Setting the mean nearest-neighbour distance of Ti2Nb3VN6 (Cm) by adjusting the biaxial strain in the (001) plane

At what biaxial strain in the (001) plane does Ti2Nb3VN6 (Cm) reach a mean nearest-neighbour distance of 2.091 Å, to within 0.002 Å? Calculations with PBE in the unnamed plane-wave code answer this. Only the settings -3, -2, -1 and 0 % are available for runs.

The search begins with a run at −2 %, giving 2.080 Å. So far the result is too low, and we know that stretching a crystal usually moves its atoms apart. That points to −1 % as the next setting. It gives 2.092 Å.

That is within the tolerance, and the search is complete. Between the runs, the value would be exactly 2.091 Å at about −1.08 %, by interpolation.